For Li2S (antifluorite), which pressure gives a minimum optical phonon frequency of 372.37 cm⁻¹ within 4.00 cm⁻¹? Calculations with PBEsol in Quantum ESPRESSO 7.5 decide. Only the settings 0, 1.5, 3 and 6 GPa are available for calculation.

Starting at 0 GPa: 334.99 cm⁻¹.

Since the first run already sat at an end of the range and came out too low, every remaining candidate lies on one side of it. Next: 1.5 GPa. Result: 355.35 cm⁻¹.

Estimate (straight line, last two runs): 2.8 GPa. Available setting closest to it: 3 GPa, with 373.68 cm⁻¹.

This is close enough to the target, and the search ends here after three runs.